Task: find, among 14 crystals of three elements, a crystal whose band gap is 5.82 eV (tolerance 0.30 eV). Method: PBE0@PBE, program: GPAW, one candidate per run. The geometries come from an earlier relaxation with PBEsol. The following table lists the mean atomic mass of the candidates, which is known beforehand.

| candidate | structure | mean atomic mass (u) |
|---|---|---|
| NaCaI3 | Pnma | 88.8 |
| ZnCdSe2 | P-4m2 | 83.9 |
| KBrF6 | R-3 | 29.1 |
| HfSiO4 | P2_1/c | 45.1 |
| ZnBeSe2 | P-4m2 | 58.1 |
| Y2Si2O7 | C2/m | 31.5 |
| InAlSb2 | I-42d | 96.3 |
| Si10GeSn | Cm | 39.3 |
| NaNO2 | Imm2 | 17.2 |
| SrCaF4 | P4/mmm | 33.9 |
| LiNbO3 | C2/m | 29.6 |
| LiGaS2 | I-42d | 35.2 |
| NaClO4 | Cmcm | 20.4 |
| SnSiO4 | P2_1/c | 35.1 |

Within crystals of three elements, earlier results show that candidates with a higher mean atomic mass mostly have a smaller band gap. The next candidate is chosen accordingly.

The search begins with ZnCdSe2, which gives 2.46 eV.

Too low. Next is a crystal with a lower mean atomic mass, namely HfSiO4 (45.1 u), which gives 5.79 eV.

The result is within the tolerance, so this is the crystal that was looked for.